Tuning the volume per atom of Y2InN3 (P-3m1) through the pressure

At which pressure does the volume per atom of Y2InN3 (P-3m1) reach 13.0 Å³, within 0.1 Å³? We answer this with calculations using PBEsol in the unnamed code. Settings in between cannot be run. The allowed settings are 0, 5, 10 and 15 GPa.

We begin with 15 GPa. This gives 12.7 Å³. The last result was too low. The next step follows from the fact that pressure lowers the volume per atom. We therefore try 10 GPa. The run gives 13.0 Å³. This result matches 13.0 Å³ within the tolerance. So the search is complete.